SevenNet-l3i5 calculations in SevenNet, one candidate at a time, seek a Debye temperature of 294 K (within 9 K) among 12 crystals of space group R-3m that contain silicon.

Values of mean nearest-neighbour distance for the candidates, taken from earlier calculations:

\begin{tabular}{lr}
\hline
candidate & mean nearest-neighbour distance (Å) \\
\hline
Hf2SiGe3N8 & 1.9946 \\
Rh3Si2Se2 & 2.4369 \\
FeCoSi4 & 2.3155 \\
SiGe5N8 & 1.9295 \\
NiIrSi4 & 2.3766 \\
CoRuSi4 & 2.3075 \\
ScAlSiO & 2.1236 \\
TiSiO4 & 1.6988 \\
CoNiW2Si2 & 2.3901 \\
TiNiSi4 & 2.4034 \\
FePdSi4 & 2.3153 \\
Zr4SiO10 & 2.1001 \\
\hline
\end{tabular}

For crystals of space group R-3m that contain silicon, earlier results link a larger mean nearest-neighbour distance mostly to a lower Debye temperature. The search uses this to choose candidates.

CoNiW2Si2 comes first and gives 239 K.

This is too low, so a crystal with a smaller mean nearest-neighbour distance comes next: CoRuSi4, with 2.3075 Å. It gives 278 K.

The result is too low, so Zr4SiO10 follows, with a smaller mean nearest-neighbour distance of 2.1001 Å. It yields 468 K.

To bring the value down, ScAlSiO with a larger mean nearest-neighbour distance (2.1236 Å) is calculated next: 410 K.

Search ended without a match after four runs. From the results and the search rule, the wanted crystal should have a mean nearest-neighbour distance between 2.1236 Å and 2.3075 Å, but no untried candidate falls in that range. Closest result: CoRuSi4, at 278 K.